Tuning the density of HgZnTe2 (P3m1) by biaxial strain in the (0001) plane

We searched for the biaxial strain in the (0001) plane that brought the density of HgZnTe2 (P3m1) to 6.436 g/cm³, to within 0.010 g/cm³, using PBE calculations in GPAW 26.7.0. Only a fixed set of settings was available for the simulations: -1.5, -0.75, 0, +0.75 and +1.5 %.

The search began at 0 %, which gave 6.579 g/cm³.

The value so far was too high. Since stretching a crystal usually lowers its density, the next run used +0.75 %, which gave 6.511 g/cm³.

According to a linear estimate from the last two points, the target lay at about +1.58 %. The run at +1.5 %, the nearest setting, gave 6.443 g/cm³.

This result fell within the tolerance, so no further runs were needed. In all, the search took three runs.

The following table gathers the runs described so far, from first to last.

```
strain (%)	density (g/cm³)
0	6.579
0.75	6.511
1.5	6.443
```